Searching films that contain aluminium for a chosen band gap

Let's find which of 10 films that contain aluminium reaches a band gap of 0.93 eV, within 0.05 eV. The band gap of each candidate comes from PBE in VASP, one at a time.

From earlier calculations, we already know the mean nearest-neighbour distance of each candidate:

| candidate | crystal structure | film | mean nearest-neighbour distance (Å) |
|---|---|---|---|
| AlGa2In2As5(11-20) | R3m | 6.3 Å | 2.531 |
| Al2Ga3AsP4(100) | Imm2 | 7.9 Å | 2.364 |
| Sc2Al(11-20) | – | 7 Å, Sc at the surface | 2.906 |
| VAlC2(11-20) | P3m1 | 5.1 Å | 1.877 |
| KLaAl8(010) | C2/m | 4.4 Å | 2.798 |
| Sc2AlIn2N5(010) | Imm2 | 6.8 Å | 2.193 |
| Al2PtRh(110) | P4/mmm | 4.4 Å | 2.559 |
| NaAlAsI(110) | Fmmm | 5.9 Å | 2.622 |
| Al2NiAg(11-20) | R3m | 7.1 Å | 2.528 |
| Al4As3F3(010) | Cm | 7.9 Å | 2.058 |

We can lean on what is known for films that contain aluminium. There, those with a larger mean nearest-neighbour distance have mostly shown a smaller band gap, and this guides the choice.

For the first run we take KLaAl8(010) and get 0.00 eV. Too low. We go to a smaller mean nearest-neighbour distance and take Al2Ga3AsP4(100), whose mean nearest-neighbour distance is 2.364 Å. That gives 1.34 eV. The linear estimate says a mean nearest-neighbour distance of about 2.497 Å. The best match left is Al2NiAg(11-20), with 2.528 Å, and it comes out at 0.00 eV. Think of it as an interval on the number line, from 2.364 Å to 2.528 Å. That's where the mean nearest-neighbour distance ought to be, given the results and the rule behind the search. Every untried candidate lies outside it. The nearest point we actually reached is Al2Ga3AsP4(100), at 1.34 eV, so the search ends there.